This memo reports a search for the biaxial strain in the (0001) plane at which ZrTiN2 (R-3m) has a mean nearest-neighbour distance of 2.1702 Å, to within 0.0030 Å. All runs use PBEsol in Quantum ESPRESSO 7.5. Only the following settings can be checked: -1.5, 0, +1.5 and +3 %.

A first calculation at +3 % returns 2.2082 Å.
So far the value is too high, and stretching a crystal usually moves its atoms apart. On that basis +1.5 % is next. Outcome: 2.1946 Å.
On a linear estimate the target lies at about -1.2 %. Running at the nearest available setting, -1.5 %, yields 2.1635 Å.
Next, 0 %, between -1.5 % and +1.5 %, where the target must lie. It returns 2.1805 Å.
No available setting meets the target. Neighbours -1.5 % and 0 % bracket 2.1702 Å, yet both miss the tolerance. Closest: -1.5 %, at 2.1635 Å. Linear interpolation puts the target at about -0.9 %.